## Determination of the biaxial strain in its plane yielding a specified work function for NbMoO4 (single layer)

For NbMoO4 (single layer), the biaxial strain in its plane that brings the work function to 7.635 eV within 0.008 eV was sought through calculations with LDA in VASP 6.6.1. Before the present calculations, all structures had been relaxed using PBEsol. Calculations can be performed only at the following settings: 0, +1.2, +2.4 and +3.6 %.

The first run, at +2.4 %, gave 7.615 eV. As the value was too low and the direction of change was not yet known, a second run was made at +3.6 %. It gave 7.576 eV. Since the last step led away from the target, the setting was changed to 0 %, on the other side, yielding 7.689 eV. According to a straight line through the two latest results, the target lies at about +1.7 %. At +1.2 %, the nearest possible setting, 7.653 eV was obtained. No setting was found to meet the target. Results for +1.2 % and +2.4 %, which are adjacent among the available settings, enclose 7.635 eV, yet both lie outside the tolerance. Linear interpolation places the target near +1.8 %. The closest result, 7.653 eV, was obtained for +1.2 %.

A complete list of the runs, arranged in order of execution, is given in the following table.

```
strain (%)  work function (eV)
2.4                      7.615
3.6                      7.576
0                        7.689
1.2                      7.653
```